One of 12 crystals of space group Pm is to be found whose effective electron mass is 0.38 mₑ, to within 0.04 mₑ. mBJ calculations in VASP treat one candidate at a time. The crystal structures were relaxed beforehand with r2SCAN.

From earlier calculations, the candidates have the following minimum direct gaps:

```
candidate,minimum direct gap (eV)
AlIn3N4,1.38
Mg2ZnCdO4,2.86
Mg3Zn2CdS6,3.68
SiGe2Sn3N8,2.15
Sc4GaIn3N8,2.26
Mg4ZnCdO6,4.31
LaLuAl2O6,3.85
ScIn3N4,1.73
La2Lu2N3F3,2.98
Hf3SiGe2N8,3.21
In3BN4,1.08
YSc4In3N8,1.92
```

The choice uses a trend from earlier results for crystals of space group Pm: where the minimum direct gap is larger, the effective electron mass is mostly larger.

SiGe2Sn3N8 is calculated first and gives 0.26 mₑ. Too low, so next a crystal with a larger minimum direct gap: Mg2ZnCdO4, at 2.86 eV. It gives 0.40 mₑ. This matches the target of 0.38 mₑ, so this crystal is the one sought. The search ends after two runs.